Among 10 crystals that contain chlorine, we seek one with a band gap of 5.6 eV (within 0.2 eV). Candidates are calculated singly, with HSE03 in the unnamed code, until one meets this. All structures had first been relaxed with PBE+D3(BJ), and the calculations were then done on them.

For each candidate we already know the mean atomic mass, as listed below.

```
candidate    structure  mean atomic mass (u)
InCuCl4           P2/m                    53
Sb2Br3Cl3           Pm                    74
CdCl2             R-3m                    61
MgCl2             R-3m                    32
Zn6P3BrCl2        P31m                    53
ZnCl2             R-3m                    45
Ir2Br3Cl3           Pm                    91
Zn6Bi3BrCl2       P31m                    98
Zn6As3BrCl2       P31m                    64
Zn6Sb3BrCl2       P31m                    76
```

Since earlier results for crystals that contain chlorine show the band gap mostly to be smaller when the mean atomic mass is higher, the candidates are chosen with this in mind.

1. The search begins with Zn6P3BrCl2, for which the calculation gives 0.4 eV.
2. As the result lies below the target, the next choice is MgCl2, with a lower mean atomic mass of 32 u. It gives 6.7 eV.
3. As the result lies above the target, the next choice is ZnCl2, with a higher mean atomic mass of 45 u. It gives 5.5 eV.

This is the crystal that was sought, so the search stops after three runs.